## Locating a crystal with a set elastic constant C13 among crystals of space group I4/mmm

Calculations with SevenNet-l3i5 in SevenNet 0.13.0 are made for one candidate at a time to find which of 11 crystals of space group I4/mmm has an elastic constant C13 of 183.02 GPa to within 7.00 GPa. The formation energy of each candidate is known from earlier calculations and is listed below.

<table>
<tr><th>candidate</th><th>formation energy (eV/atom)</th></tr>
<tr><td>Fe2CoNi</td><td>-0.0804</td></tr>
<tr><td>Fe2Ni</td><td>-0.0077</td></tr>
<tr><td>CeGa2Ir2</td><td>-0.6589</td></tr>
<tr><td>Cs2RbBr3</td><td>-1.8622</td></tr>
<tr><td>PtRhRu2</td><td>0.0429</td></tr>
<tr><td>Cs2RbCl3</td><td>-1.9879</td></tr>
<tr><td>TmAg2B2C</td><td>-0.0442</td></tr>
<tr><td>Y2ScAlN4</td><td>-1.3865</td></tr>
<tr><td>ThMn2Ge2</td><td>-0.4960</td></tr>
<tr><td>Cs2RbI3</td><td>-1.6371</td></tr>
<tr><td>Cs2RbF3</td><td>-2.6812</td></tr>
</table>

Guiding rule, from earlier results for crystals of space group I4/mmm: the formation energy and the elastic constant C13 mostly rise together, so a higher formation energy points to a higher elastic constant C13.

The search begins with Cs2RbCl3, for which the result is 1.41 GPa. Since the result is below target, PtRhRu2 is chosen for its higher formation energy of 0.0429 eV/atom. It gives 229.85 GPa. Fitting a straight line to the last two results gives a formation energy near -0.3734 eV/atom. ThMn2Ge2, with -0.4960 eV/atom, is closest among those left and returns 74.85 GPa. Linear estimate from the last two points: formation energy about -0.1199 eV/atom. The closest remaining candidate is Fe2CoNi, at -0.0804 eV/atom, which yields 182.83 GPa. That matches the target of 183.02 GPa, so this crystal is the one sought. The search is complete after four runs.